Goal: the biaxial strain in the (111) plane at which the band gap of GaIn3P4 (P-43m) reaches 0.89 eV, within 0.03 eV. Calculations use HSE06@PBE in GPAW 26.7.0. The crystal structures were relaxed beforehand with PBE. The available settings are -2.4, -1.2, 0, +1.2 and +2.4 %. No others can be run.

At 0 %, the first calculation gives 1.33 eV. The value lies above the target. A second run at +2.4 % should show the direction. It gives 0.91 eV. This lies within the tolerance. The search ends.